Among 11 crystals that contain gallium, I searched for one with a band gap within 0.070 eV of 2.842 eV, calculating the candidates one at a time with PBE in the unnamed plane-wave code.

Earlier calculations give the mean nearest-neighbour distance of all candidates, as listed below.

| candidate | structure | mean nearest-neighbour distance (Å) |
|---|---|---|
| Ga5As4P | R3m | 2.454 |
| GaAs | zinc blende | 2.488 |
| YScAl3GaN6 | C2 | 2.071 |
| Mn3Ga2Co6Sb | P-3m1 | 2.469 |
| GaBi | P4/nmm | 2.984 |
| AlGaGeO5 | Pc | 1.810 |
| Al3GaIn2Sb6 | P3m1 | 2.726 |
| HfGaAs2F | P-6m2 | 2.437 |
| Ga3In2N5 | R-3m | 2.197 |
| GaIn2As3 | Cm | 2.569 |
| GaInN2 | R-3m | 2.207 |

For crystals that contain gallium, earlier results indicate that a larger mean nearest-neighbour distance mostly goes with a smaller value of band gap, and I chose the candidates with this in mind.

I started with YScAl3GaN6, which gives 1.781 eV.

Too low, so I looked for a smaller mean nearest-neighbour distance and took AlGaGeO5 (1.810 Å). The result is 2.887 eV.

This crystal meets the target of 2.842 eV, and I ended the search here.